### Search among crystals of four elements for a given elastic constant C12

Among 9 crystals of four elements, the workflow seeks one with an elastic constant C12 within 4.0 GPa of 104.4 GPa, calculating the elastic constant C12 with PBEsol in VASP for one candidate at a time.

Each candidate's mean nearest-neighbour distance, as obtained in earlier calculations, is given here.

```
candidate,structure,mean nearest-neighbour distance (Å)
SrPdPtAs2,P4/nmm,2.673
Zn3Cd2Se2S3,R3m,2.399
TiPbSeO2,P4mm,2.165
Ba2YNbO6,Fm-3m,2.211
Zn4TeSe2S,P-42m,2.412
CsRbSnBr6,F-43m,2.881
LaSc2S4I,P4/mmm,2.584
AlGaB2N4,P-42m,1.697
GaBiSO6,P312,1.793
```

Earlier results for crystals of four elements indicate that those with a larger mean nearest-neighbour distance mostly have a lower elastic constant C12, and the search uses this.

Starting with Zn4TeSe2S, the result is 51.5 GPa. Too low. A candidate with a smaller mean nearest-neighbour distance is next, TiPbSeO2 (2.165 Å), which gives 86.6 GPa. This is too low, so the next candidate has a smaller mean nearest-neighbour distance: GaBiSO6, with 1.793 Å. It gives 151.1 GPa. The search ended without a match. Based on the results so far and the search rule, the wanted crystal should have a mean nearest-neighbour distance between 1.793 Å and 2.165 Å, but no untried candidate falls in that range. The closest result was that of TiPbSeO2, at 86.6 GPa.